## Finding the share of Cd replaced by Hg that gives CdCN2 (R-3m) the lattice parameter c I want

The aim is to locate the share of Cd replaced by Hg for which the lattice parameter c of CdCN2 (R-3m) comes to 5.3289 Å within 0.0004 Å, using PET-OMat-S in UPET. Only 0, 33.3, 66.7 and 100 % are available as settings for the runs.

The first run, at 100 %, gives 5.3297 Å. The first run used the setting at the very end of the range, and its result was too high, so the search continued with the settings on the only side left, beginning with 66.7 %. It gave 5.3279 Å. No available setting hits the target. The neighbouring settings 66.7 % and 100 % bracket 5.3289 Å, yet both miss it by more than the tolerance, with 100 % coming closest at 5.3297 Å. Interpolating linearly between them puts the target at roughly 85 %.